Using VASP 6.6.1 at the r2SCAN+rVV10 level, we calculate the degree of spin polarisation near the Fermi level of 9 crystals of space group P-6m2 one at a time until a value of 98 %, within 2 %, is found. The volume per atom of each candidate, known from earlier calculations, is listed below.

```
candidate,volume per atom (Å³)
VWS4,17.843
ReMoTe4,25.968
ReMoS4,18.043
ZrCrN2,10.667
VMoP2I2,24.597
VWSe2S2,19.164
VMoP2F2,13.989
Cr2SbTe,22.047
MnTeS,22.232
```

Earlier results for crystals of space group P-6m2 indicate that those with a larger volume per atom mostly also have a higher degree of spin polarisation near the Fermi level, and this trend guides the choice of candidates.

1. For the first candidate, VMoP2F2, the calculated degree of spin polarisation near the Fermi level is 47 %.
2. As this falls short of the target, a crystal with a larger volume per atom is chosen next: VMoP2I2, with 24.597 Å³, which gives 98 %.

Agreement with 98 % is achieved within the tolerance, identifying this crystal as the one sought.